## Search for a given band gap among crystals of space group I-4

The question addressed here is which of 11 crystals of space group I-4 has a band gap of 2.6 eV, within 0.1 eV. The band gap is calculated for one candidate at a time with HSE06 in the unnamed code. The volumes per atom of the candidates are known from previous calculations and are given below.

```
candidate    volume per atom (Å³)
CdCuAgSiS4                  20.87
CdCuAgGeTe4                 30.57
GaAg2BSe4                   22.07
Na2GaInS4                   24.96
K2GaInS4                    27.60
Li2GaInS4                   21.40
MgGaInTe4                   34.05
AlGaCuAgTe4                 29.16
GaInAg2S4                   23.27
LiAgB2O4                     8.47
ZrZnCu2Se4                  23.59
```

The choice of candidates rests on earlier findings for crystals of space group I-4, according to which their volumes per atom and band gaps mostly vary in opposite directions.

The search begins with GaAg2BSe4, for which the calculation gives 1.9 eV.

Since the value falls short of the target, the search turns to a crystal with a smaller volume per atom, namely CdCuAgSiS4 (20.87 Å³). The result is 2.1 eV.

Because this value is below the target, the next calculation concerns LiAgB2O4, whose volume per atom is smaller, at 8.47 Å³. It returns 4.4 eV.

Taken together with the guiding rule, the results place the volume per atom of the desired crystal between 8.47 Å³ and 20.87 Å³, in keeping with the target of 2.6 eV. No candidate yet to be examined has a volume per atom in this range, and the search therefore concluded without a result. Of the crystals computed, CdCuAgSiS4 came closest, with 2.1 eV.